Which of 11 crystals that contain lanthanum had a transverse speed of sound of 2.1 km/s, within 0.1 km/s? To find out, we calculated the transverse speed of sound of one candidate at a time, using PBE in VASP. To guide the search, we used the mean atomic mass, which was already known for all candidates. The table below gives it.

| candidate | mean atomic mass (u) |
|---|---|
| KLaHf2O6 (Fm-3m) | 63 |
| LaLuGa2O6 (P4/mmm) | 55 |
| LaH2 (fluorite) | 47 |
| La2SnPbO6 (R-3) | 70 |
| LaLuAl2O6 (I-42m) | 46 |
| La2AlRuO6 (P4/mmm) | 50 |
| LaTi2TaO8 (I-4m2) | 45 |
| LaAlO3 (R-3c) | 43 |
| LaYScAlO6 (R3) | 40 |
| LaZnPO (P4/nmm) | 63 |
| LaAu3 (P4/mmm) | 182 |

Our choice was guided by earlier results for crystals that contain lanthanum. In those, a higher mean atomic mass had mostly come with a lower transverse speed of sound. Our first calculation was for LaYScAlO6, which gave 3.9 km/s. This was too high, so next we chose a crystal with a higher mean atomic mass: La2SnPbO6, whose mean atomic mass is 70 u. It gave 2.4 km/s. We were above the target. Following the rule of thumb, we tried LaAu3, whose mean atomic mass of 182 u is higher. The result was 1.0 km/s. The results and the rule behind the search told us that the wanted crystal should have a mean atomic mass between 70 u and 182 u. Since no candidate we had not yet tried lay in that range, we stopped there. Of the crystals we computed, La2SnPbO6 came closest, with a value of 2.4 km/s.